# Determination of the biaxial strain in the (001) plane at which TiAl (P4/mmm) attains a target Drude plasma energy

The biaxial strain in the (001) plane at which the Drude plasma energy of TiAl (P4/mmm) reaches 4.643 eV, within 0.020 eV, was sought by calculations at the optB88-vdW level with VASP 6.6.1. The accessible settings are restricted to -3, -1.5, 0, +1.5 and +3 %, and no runs are possible at any other value.

The search was started at 0 %. The result was 4.813 eV. With the value above the target and only one run available, a second point was required. At +1.5 %, 4.731 eV was obtained. A linear estimate from the two most recent runs gives about +3.1 %. Since +3 % is the nearest available setting, it was used. The result was 4.648 eV. The target of 4.643 eV is thus met within the tolerance, and the search is ended after three runs.